**Screening films that contain aluminium for a wanted electron affinity**

This search goes through 9 films that contain aluminium to find one with an electron affinity of 3.80 eV, within 0.04 eV. The electron affinity is calculated for one candidate at a time, using PBE in CP2K.

From previous calculations, we already know the band gap of every candidate. They are listed below.

```
candidate	crystal structure	film	band gap (eV)
Al5As4P(11-20)	R3m	4.0 Å	2.04
AlAgSeS(010)	Cc	8.2 Å	1.74
AlGaInAs3(11-20)	P3m1	8.3 Å	1.17
InAlSb2(11-20)	R3m	6.8 Å	0.19
ScAl2Ga3N6(10-10)	P31m	9.8 Å	2.18
GaAlP2(100)	P-4m2	5.8 Å	0.52
Al3Sb2P(100)	I-4m2	4.2 Å	1.19
AlCuS2(110)	I-42d	3.8 Å	2.71
Al3In2Sb5(11-20)	R3m	6.8 Å	0.21
```

To choose among the candidates, we lean on earlier results for films that contain aluminium. In those, a larger band gap mostly came with a smaller electron affinity.

1. The first candidate is GaAlP2(100), and its electron affinity comes out as 5.05 eV.
2. That is too high, so we pick a crystal with a larger band gap next: AlCuS2(110), whose band gap is 2.71 eV. It gives 3.14 eV.
3. Drawing a straight line through the last two points, the target should be near a band gap of 1.95 eV. We take Al5As4P(11-20) (2.04 eV), the nearest one left, and get 3.82 eV.

The result falls inside the tolerance, so this crystal is the one we were after.